**Ga4Sb3As (P-43m): finding the right strain along [001] under uniaxial stress for a target volume per atom**

At which strain along [001] under uniaxial stress does the volume per atom of Ga4Sb3As (P-43m) come to 28.152 Å³, give or take 0.020 Å³? We answer this with SevenNet-l3i5 runs in SevenNet 0.13.0. The available settings are limited to -2, -1, 0, +1 and +2 %, and the answer must be sought among these.

The first run, at 0 %, gives 27.963 Å³.

+2 % is the next setting to try, since the current value is too low and stretching a crystal usually gives it more volume. It comes out at 28.156 Å³.

That matches 28.152 Å³ within the tolerance. Search finished.